Adjusting share of Ba replaced by Sr to set the lattice parameter c of Ba3Zr2SnO9 (Cmmm)

The question was at which share of Ba replaced by Sr the lattice parameter c of Ba3Zr2SnO9 (Cmmm) reached 4.1356 Å, within 0.0030 Å. It was answered with r2SCAN calculations in VASP 6.6.1. Runs were available for 0, 33.3, 66.7 and 100 %, and only for these.

At 66.7 %, the starting point, the result was 4.1540 Å. A second run was made at 0 %, because the value was too high and one run did not show the direction. This run gave 4.1955 Å. A straight line through the last two runs reached the target at about 96 %. The nearest available setting was 100 %, which gave 4.1343 Å. The result lay within the tolerance of the target, so no further runs were made.

The runs described above are listed below in the order in which they were carried out.

| share replaced (%) | c (Å) |
|---|---|
| 66.7 | 4.1540 |
| 0 | 4.1955 |
| 100 | 4.1343 |